## Finding the pressure that gives Zn3FeC4 (Immm) a chosen lattice parameter c

For Zn3FeC4 (Immm), the question is which pressure brings the lattice parameter c to 10.389 Å within 0.007 Å. Calculations with PBEsol in VASP were used to find out. It should be said that runs could only be carried out at 0, 4, 8 and 12 GPa, and no intermediate settings were considered.

The first run, at 0 GPa, gives 10.481 Å.

It is known that pressure usually shortens the lattice parameters. As the result up to this point was too high, this pointed towards 4 GPa, which gave 10.440 Å.

A linear estimate based on the last two runs gives about 9.0 GPa. The nearest available setting is 8 GPa, and there the result is 10.402 Å.

The change was in the right direction but too small, so a run was made further along at 12 GPa, giving 10.367 Å.

None of the available settings met the tolerance. The target, 10.389 Å, lies between the results for 8 GPa and 12 GPa, two neighbouring settings, and 8 GPa comes closest with 10.402 Å. Drawing a straight line between the two results gives an estimate of about 9.5 GPa for the target.